## Target volume per atom for BaGa2As2 (P2_1/c) and the biaxial strain in the (010) plane that gets there

The question is at what biaxial strain in the (010) plane the volume per atom of BaGa2As2 (P2_1/c) reaches 25.29 Å³, to within 0.07 Å³. It is answered by calculations with PBEsol in GPAW. Worth bearing in mind that runs are limited to -4.5, -3, -1.5 and 0 %.

First run at -4.5 %: 24.02 Å³. -3 % was chosen next because stretching a crystal usually gives it more volume and the last value was too low. It comes out at 24.44 Å³. The last two runs, joined by a straight line, point to roughly 0.0 %. Running at 0 %, the nearest available, gives 25.33 Å³. That is near enough to 25.29 Å³. Search finished after three runs.